Our aim was to identify, among 12 crystals that contain cobalt, a crystal with a density of 12.9 g/cm³ to within 0.2 g/cm³. Each candidate's density was calculated in turn with PET-OMAD-S in UPET 0.3.1.

The mean atomic mass of every candidate is already known and is listed in the table below.

```
candidate	structure	mean atomic mass (u)
CoCuO2	R-3m	38.6
Co2Pt2Si3Ge	Pm	83.1
SrCo2Ge2	I4/mmm	70.1
Co3NiSi8	C2/m	38.3
LaCo2B2	I4/mmm	55.7
CoNi3Si8	Pmmm	38.3
Al2CoCu	Heusler	44.1
Al6CoCu2Ag	P3m1	45.6
Al3CoRh2	P-3m1	57.6
Li3In2CoO6	C2/m	33.8
TaCo3	Cu3Au type	89.4
Ti5CoSb2	I4/mcm	67.7
```

Among crystals that contain cobalt, a higher mean atomic mass has generally gone together with a higher density in earlier results, so the search was steered accordingly.

The first candidate was Al2CoCu, whose density came out as 6.1 g/cm³. With the value below the target, we moved to TaCo3, whose mean atomic mass of 89.4 u is higher, and found 12.9 g/cm³. With this result the sought crystal had been found, and no further candidates were examined.